Crystals of four elements: a search by formation energy

Which of 10 crystals of four elements has a formation energy of -0.326 eV/atom, within 0.070 eV/atom? The formation energy is calculated for one candidate at a time, with r2SCAN in the unnamed code.

Earlier calculations give the mean nearest-neighbour distance of each candidate. The table lists them.

```
candidate	structure	mean nearest-neighbour distance (Å)
Zn4TeSe2S	Cm	2.415
ScPb2SbO6	P4/mmm	2.157
In4CdSb4S	R3m	2.743
K4TaSbO6	P3	2.177
Na2GaInS4	I-4	2.429
Li2TiMoO6	P4/mmm	1.977
Ta3Mo3C4N2	P2	2.201
Mg2ZnAs2P4	P-42m	2.486
TlCd2AgSe4	I-42m	2.655
Y2ScAlN4	R3m	2.281
```

Earlier results for crystals of four elements help here. In these, the formation energy is mostly higher when the mean nearest-neighbour distance is larger. First candidate: Y2ScAlN4. Result: -1.718 eV/atom. This is too low, so we need a larger mean nearest-neighbour distance. In4CdSb4S has 2.743 Å. Its result is -0.320 eV/atom. This crystal fits. The search stops here.